This search finds the biaxial strain in the (0001) plane for which the density of InCuTe2 (R3m) equals 6.159 g/cm³ within 0.010 g/cm³. Calculations: PET-OMAD-S, UPET 0.3.1. The available settings are -1.6, -0.8, 0, +0.8 and +1.6 %. No other settings can be run.

A first calculation at 0 % returns 6.088 g/cm³. So far the result is too low. We know that stretching a crystal usually lowers its density. This points to −1.6 %, which gives 6.220 g/cm³.

A straight line through the last two runs reaches the target near −0.86 %. The closest available setting is −0.8 %, which gives 6.154 g/cm³. This is within the tolerance, so the search ends.